Among 12 crystals that contain lutetium, we look for a band gap of 4.03 eV, allowing 0.10 eV. Candidates are calculated one after another with PBEsol in GPAW 26.7.0.

Earlier calculations provide the following formation energies for the candidates.

| candidate | formation energy (eV/atom) |
|---|---|
| La2LuYO6 (P3m1) | -3.4837 |
| Lu2Co3Ru3B4 (Cmmm) | -0.4793 |
| Li2LuMg (Heusler) | 0.1255 |
| LuS (zinc blende) | -1.4937 |
| LaLuTaAsO8 (Cm) | -2.7032 |
| LuY3Pt4Sb4 (P-43m) | -1.2187 |
| LuSc2BiO6 (P4/mmm) | -2.5476 |
| LuScS3 (Pnma) | -1.9190 |
| Lu2AlAs3 (P-6m2) | -0.8764 |
| LuAsO4 (I4_1/amd) | -2.3628 |
| K2LuCuI6 (Fm-3m) | -1.2475 |
| Lu2HfB6 (R-3m) | -0.8574 |

Earlier results for crystals that contain lutetium show that those with a higher formation energy mostly have a smaller band gap, which guides our choice among them.

The first result, for Li2LuMg, is 0.00 eV.

The result is below the target. Next is LaLuTaAsO8, with a lower formation energy of -2.7032 eV/atom, giving 2.55 eV.

Since the value falls short, we try La2LuYO6, whose formation energy is lower at -3.4837 eV/atom. It gives 4.00 eV.

The search ends here, since this crystal is the one that matches 4.03 eV.